### Which pressure brings the density of RuB2 (Pmmn) to a set value?

For RuB2 (Pmmn), find the pressure that gives a density of 7.75 g/cm³, to within 0.01 g/cm³. You compute each setting with PBEsol in the unnamed code. You can run the calculation only at 0, 0.3, 0.7, 1.5, 3, 5 and 7.5 GPa.

A first calculation at 0 GPa gives 7.68 g/cm³. So far the result is too low. We know that pressure raises the density. This tells us which side to search, and the next run uses 0.7 GPa, which gives 7.70 g/cm³. The last two runs, joined by a straight line, suggest about 2.45 GPa. The closest available choice is 3 GPa, and it yields 7.76 g/cm³. The value is within the tolerance, and the search ends after three runs.

All runs from the steps above appear in the next table, in the order in which they were made.

```json
[
  {"pressure (GPa)": 0, "density (g/cm³)": 7.68},
  {"pressure (GPa)": 0.7, "density (g/cm³)": 7.70},
  {"pressure (GPa)": 3, "density (g/cm³)": 7.76}
]
```